# Search over strain along [001] under uniaxial stress for a target volume per atom in NbCoCu (Imma)

Using SevenNet with SevenNet-0, we locate the strain along [001] under uniaxial stress at which NbCoCu (Imma) reaches a volume per atom of 13.13 Å³ to within 0.01 Å³. The available settings are limited to -2.4, -1.2, 0 and +1.2 %.

A first run at 0 % gives a value of 13.16 Å³. We know that stretching a crystal usually gives it more volume. As the present value is too high, the search continues with −1.2 % and obtains 13.13 Å³. The search therefore ends after two runs, since the result falls within the tolerance.